Using LDA in SIESTA 5.4.2, I calculate the mean nearest-neighbour distance of one candidate at a time until one of 17 crystals of space group Pmm2 reaches 1.69 Å, within 0.03 Å.

As a guide, here is the known mean atomic mass of each candidate.

| candidate | mean atomic mass (u) |
|---|---|
| LiZr2BiS6 | 59 |
| CoNiSiGe | 55 |
| WMoO6 | 47 |
| Ga2B2PN3 | 29 |
| LiZr2BiSe6 | 87 |
| GeSiC2 | 31 |
| LiZr2BiO6 | 49 |
| SiSnC2 | 43 |
| VReMo2S8 | 57 |
| Ga2In2AsP3 | 67 |
| CuRu3 | 92 |
| In4BiSbP2 | 106 |
| AlBSbN | 43 |
| In4SbAsN2 | 85 |
| AlGaPN | 35 |
| ZnSn3O4 | 61 |
| Mg3ZnPt3Sn | 105 |

I choose the next candidate using a trend from earlier results: in crystals of space group Pmm2, a higher mean atomic mass mostly comes with a larger mean nearest-neighbour distance.

I start with Mg3ZnPt3Sn, whose mean nearest-neighbour distance comes out as 2.73 Å. To bring the value down, I go to a crystal with a lower mean atomic mass: GeSiC2 (31 u). It gives 1.77 Å. The result lies above the target. Next I take Ga2B2PN3, with a lower mean atomic mass of 29 u, and obtain 1.70 Å. This candidate is the one I wanted, found after three runs.